### Which of the crystals that contain oxygen has the wanted band gap

The task is to find which of 14 crystals that contain oxygen has a band gap of 3.287 eV, within 0.300 eV. The band gap is calculated for one candidate at a time, with r2SCAN+D3(BJ) in GPAW. The geometries were taken from an earlier relaxation with r2SCAN, a method different from the one used here. Each candidate's mean atomic mass is known already. These values are listed below.

| candidate | mean atomic mass (u) |
|---|---|
| SiO2 (I-42d) | 20.03 |
| CdAgHCO3 (P-6m2) | 40.19 |
| SiO2 (fluorite) | 20.03 |
| Al2O3 (R-3c) | 20.39 |
| ZnCuO2 (P3m1) | 40.23 |
| LaLuSi2O7 (C2) | 43.82 |
| SnO2 (I-42d) | 50.24 |
| RbClO3 (R3m) | 33.78 |
| SiGeS4O12 (P-1) | 23.39 |
| Au2O (Pn-3m) | 136.65 |
| CaHClO (P6_3mc) | 23.13 |
| Mg2Zn3O5 (Imm2) | 32.47 |
| AlGaO3 (R3c) | 28.94 |
| CdO (CsCl type) | 64.20 |

Since earlier results for crystals that contain oxygen show that a higher mean atomic mass mostly comes with a smaller band gap, we choose the next candidate with this in mind.

The first candidate is CaHClO, whose band gap comes out at 6.120 eV. The value is too high. A higher mean atomic mass should help, so we take CdO, whose mean atomic mass is 64.20 u, and obtain 0.000 eV. A linear estimate based on the last two results gives a mean atomic mass of about 42.14 u, and LaLuSi2O7, with 43.82 u, is closest among the remaining candidates. Its result is 5.303 eV. Drawing a straight line through the last two results, we expect the target near a mean atomic mass of 51.57 u. The closest remaining candidate is SnO2 (50.24 u), which yields 2.970 eV. After four runs, the search stops without finding the crystal it was meant to find. The rule behind the search and the values obtained so far place the wanted mean atomic mass between 43.82 u and 50.24 u, but no remaining candidate has a mean atomic mass in that range. Of the crystals computed, SnO2 came closest, with 2.970 eV.